We ask at which biaxial strain in the (110) plane the density of Cs2HfI6 (Fm-3m) reaches 5.10 g/cm³, within 0.01 g/cm³, and answer with PET-OMAD-S calculations in UPET 0.3.1. Runs are available at 0, +1, +2 and +3 % and at no other setting.

A first calculation at 0 % gives 5.27 g/cm³. It is known that stretching a crystal usually lowers its density. As the present result is too high, the search continues with +2 % and finds 5.10 g/cm³. The value is close enough to the target, so the search concludes after two runs.